**Choice of pressure for a target maximum zone-centre phonon frequency without LO shift in AgCl (rock salt)**

At what pressure does AgCl (rock salt) have a maximum zone-centre phonon frequency without LO shift of 169 cm⁻¹, to within 2 cm⁻¹? I find out with calculations in tblite, using GFN1-xTB. For this question I am restricted to runs at 0, 2, 4, 6 and 8 GPa.

The first run, at 0 GPa, gives 126 cm⁻¹. The first run used a setting at one end of the available range, and its result was too low. Only the settings on one side of it are left, so I run 4 GPa next. It gives 153 cm⁻¹. On a straight line through the last two runs the target lies at about 6.4 GPa, so I go to 6 GPa, the nearest setting on offer. It gives 164 cm⁻¹. The direction was right but the step too short. At 8 GPa, further on, the result is 173 cm⁻¹. The target of 169 cm⁻¹ lies between the results for 6 GPa and 8 GPa, which are neighbouring settings, but neither result is within the tolerance. The closest is 8 GPa, with 173 cm⁻¹. A straight line between the two results reaches the target at about 7.1 GPa.